The aim is to identify which of 14 crystals of three elements has a band gap of 4.843 eV, within 0.100 eV. The band gap is calculated for one candidate at a time with WC in GPAW. The geometries were taken from an earlier relaxation with r2SCAN. The table below lists the candidates together with their mean atomic mass, which is available beforehand.

```
candidate         mean atomic mass (u)
InCuAg2 (Pmm2)                   98.53
ZrHf3Si8 (Cm)                    70.95
GaAuTe2 (I-42d)                 130.47
Al4CuIr (P4/mmm)                 60.62
CuBiF4 (R-3m)                    58.09
RbNaH2 (P4/mmm)                  27.62
Si2GeO6 (C2)                     24.98
ZnPbS2 (P4/mmm)                  84.17
GaAl3As4 (Pm)                    56.29
Ti2N2O (Cc)                      27.95
WTeO6 (P6/mmm)                   50.93
VW2Si3 (Cm)                      83.81
In4SiO8 (C2/m)                   47.34
BiOF (R-3m)                      81.33
```

The choice of candidates is guided by earlier results for crystals of three elements, in which a higher mean atomic mass mostly goes with a smaller band gap. A first calculation for Ti2N2O gave a band gap of 1.385 eV. To bring the value up, the next pick had a lower mean atomic mass. It was Si2GeO6, whose mean atomic mass was 24.98 u, and the result was 4.830 eV. The value falls within the tolerance, so the search was stopped at this crystal.